# Screening of crystals of space group R3m by band gap

The aim was to find which of 8 crystals of space group R3m had a band gap of 0.359 eV, within 0.030 eV. The band gap was calculated with PBEsol in Quantum ESPRESSO for one candidate at a time.

For each candidate, the formation energy obtained in earlier calculations is listed in the table that follows.

| candidate | formation energy (eV/atom) |
|---|---|
| GePb4Te4Se | -0.33 |
| Si12Ge3Sn | 0.05 |
| Nb3VC2N2 | -0.88 |
| Zn2Pb3Se2S3 | -0.43 |
| AlBBiAs | 0.20 |
| ZrHfPb2O6 | -2.60 |
| Ge4SnTe4S | -0.16 |
| Ge5Sn4Pb | 0.11 |

Earlier results for crystals of space group R3m showed that those with a higher formation energy mostly had a smaller band gap, and this guided the choice of candidates.

The first calculation, for Si12Ge3Sn, yielded 0.000 eV. Being too low, the result led to the choice of Ge4SnTe4S, a crystal with a lower formation energy of -0.16 eV/atom, which yielded 0.379 eV. This crystal satisfied the requirement of 0.359 eV, and the search closed after two runs.